Target formation energy in crystals of space group I-4

Which of 13 crystals of space group I-4 has a formation energy of -2.032 eV/atom within 0.060 eV/atom? Candidates calculated in turn with r2SCAN using VASP.

Earlier calculations give the following mean nearest-neighbour distance for the candidates.

\begin{tabular}{lr}
\hline
candidate & mean nearest-neighbour distance (Å) \\
\hline
Be2SiGeAs4 & 2.29 \\
ZnAgSbO4 & 1.97 \\
ZnCu2GeTe4 & 2.58 \\
AlAgPbTe4 & 2.70 \\
Zn4SiGeO8 & 1.77 \\
TlFeAg2S4 & 2.38 \\
Li2ZnSnS4 & 2.37 \\
WPb2TeO8 & 1.95 \\
ZnGa2S4 & 2.29 \\
InB4Sb4P & 2.20 \\
Ga4SeC2S & 2.11 \\
ZrZnCu2Se4 & 2.45 \\
GaIn4P5 & 2.46 \\
\hline
\end{tabular}

The choice of candidates relies on earlier results for crystals of space group I-4, in which a larger mean nearest-neighbour distance has mostly come with a higher formation energy. Be2SiGeAs4 first. Result -0.274 eV/atom. Too high, so the search moves to a smaller mean nearest-neighbour distance. Zn4SiGeO8, with 1.77 Å, gives -2.016 eV/atom. This crystal fits. No further candidates checked.